# Which of the crystals that contain copper has the band gap we want

Calculations with LDA in VASP, made one candidate at a time, are used to find which of 11 crystals that contain copper reaches a band gap of 0.24 eV, within 0.05 eV. Before any of these values were calculated, the structures were relaxed using HSE06.

The mean atomic mass of each candidate is already known, and is listed below.

```
candidate	mean atomic mass (u)
CuBSe2 (I-42d)	58.1
AlCu2BS4 (I-4)	36.6
ZnCu2GeSe4 (I-4)	72.6
InCu2BS4 (I-4)	47.6
Sr2ZnCu2S2O2 (I4/mmm)	51.5
MgCu2GeSe4 (I-4)	67.5
CaCu2S2 (P-3m1)	46.3
CdCu2GeSe4 (I-4)	78.5
Cu2SiS3 (Cmc2_1)	41.9
GaCd2CuS4 (I-42m)	60.8
GaCdCuS3 (Cm)	57.0
```

Looking at earlier results for crystals that contain copper, a higher mean atomic mass generally comes with a smaller band gap. This trend, limited to crystals that contain copper, shapes the search. The first candidate is ZnCu2GeSe4, with a band gap of 0.00 eV. Since the value is below the target, a crystal with a lower mean atomic mass comes next. MgCu2GeSe4, whose mean atomic mass is 67.5 u, yields 0.22 eV. At 0.22 eV, MgCu2GeSe4 is close enough to 0.24 eV, so the search ends after two runs.